## Which biaxial strain in the (001) plane gives AlIn5As2P4 (Cm) the right density

We want to find the biaxial strain in the (001) plane at which AlIn5As2P4 (Cm) has a density of 4.593 g/cm³, give or take 0.010 g/cm³. To get there, we run PET-MAD-S 1.6 in UPET. We can only run it at 0, +1, +2 and +3 %, so those are the settings to pick from.

First try: 0 %, which gives 4.718 g/cm³. The value so far is too high, and we know that stretching a crystal usually lowers its density. That points us to +2 %, which gives 4.588 g/cm³. That's within the tolerance of the target, so we can stop here. Interpolated between the runs, the setting for exactly 4.593 g/cm³ would be around +1.92 %.